Among 10 films that contain gallium, I looked for one with an electron affinity of 4.94 eV, within 0.03 eV. I calculated the electron affinity with HSE06 in VASP, one candidate at a time. All structures come from an earlier relaxation with PBE, and I used them as they were. Earlier calculations give the band gap for all candidates. I list them below.

| candidate | crystal structure | film | band gap (eV) |
|---|---|---|---|
| GaSb(110) | zinc blende | 6.6 Å | 0.73 |
| Ga3Sb2As(100) | Imm2 | 8.6 Å | 1.37 |
| LiGaSe2(11-20) | – | 8 Å, Se at the surface | 2.28 |
| Ga2SbP(100) | Pmn2_1 | 8.3 Å | 1.89 |
| Ga2InSbAs2(11-20) | P3m1 | 10.7 Å | 1.31 |
| GaP(110) | zinc blende | 11.7 Å | 1.88 |
| Al3GaAs3P(11-20) | R3m | 10.0 Å | 1.52 |
| Al4GaP5(100) | I-4m2 | 5.8 Å | 1.09 |
| AlGa2N3(11-20) | P3m1 | 9.5 Å | 2.96 |
| GaInP2(11-20) | P3m1 | 8.1 Å | 2.39 |

The choice of candidates follows earlier results for films that contain gallium: there, those whose band gap is larger mostly have an electron affinity that is smaller. The first candidate was LiGaSe2(11-20). Its electron affinity came out as 4.12 eV. The value lies below the target, so I went on to Al4GaP5(100), whose band gap is smaller (1.09 eV). It gave 4.94 eV. The value is close enough to 4.94 eV, so this crystal is the one I wanted, found after two runs.